Among 12 films with (100) faces, we seek one whose ionisation energy is 6.61 eV, within 0.20 eV. Calculations with WC in SIESTA 5.4.2 check the candidates one at a time. The structures themselves were not relaxed here. That was done before, with PBEsol.

For each candidate, the band gap comes from earlier calculations. They are listed here.

| candidate | crystal structure | film | band gap (eV) |
|---|---|---|---|
| GaPO4(100) | I-4 | 4.9 Å | 3.1 |
| MgTaNbO6(100) | P-42_1m | 9.5 Å | 2.7 |
| BaCdAsF(100) | P4/nmm | 10.9 Å | 1.0 |
| BiSbSe3(100) | Pnma | 11.6 Å | 1.0 |
| Mg3Br4F2(100) | I4/mmm | 3.9 Å | 2.8 |
| Al2O3(100) | C2/m | 11.5 Å | 4.3 |
| TiCrO4(100) | Pmn2_1 | 5.8 Å | 0.3 |
| MgZn2O3(100) | Cmc2_1 | 9.7 Å | 2.0 |
| Ca4As2O(100) | I4/mmm | 9.0 Å | 1.1 |
| TaCrO4(100) | Pmn2_1 | 6.1 Å | 0.4 |
| ZnCd2SeS2(100) | Imm2 | 4.1 Å | 2.5 |
| Si5C(100) | Imm2 | 3.5 Å | 0.8 |

A rule of thumb guides the next pick. In earlier results for films with (100) faces, those with a larger band gap mostly have a higher ionisation energy.

The first candidate is Ca4As2O(100). Its ionisation energy comes out at 2.61 eV. The result is below the target. We turn to a crystal with a larger band gap: Al2O3(100), at 4.3 eV. Its result is 7.06 eV. To bring the value down, we need a smaller band gap. GaPO4(100) has 3.1 eV and gives 8.18 eV. GaPO4(100) breaks the rule of thumb. Its result is further from the target. Other things besides the band gap matter. The search continues. To bring the value down, we need a smaller band gap. MgZn2O3(100) has 2.0 eV and gives 6.40 eV. Draw a straight line through the last two points. It reaches the target at a band gap of roughly 2.1 eV. ZnCd2SeS2(100), at 2.5 eV, is the closest match left. It gives 5.99 eV. The rule of thumb fails for ZnCd2SeS2(100). Its result lies further off. Clearly the band gap is not the only factor, so the search goes on. To bring the value up, we need a larger band gap. Mg3Br4F2(100) has 2.8 eV and gives 6.63 eV. That matches the target of 6.61 eV. The search ends here, after six runs.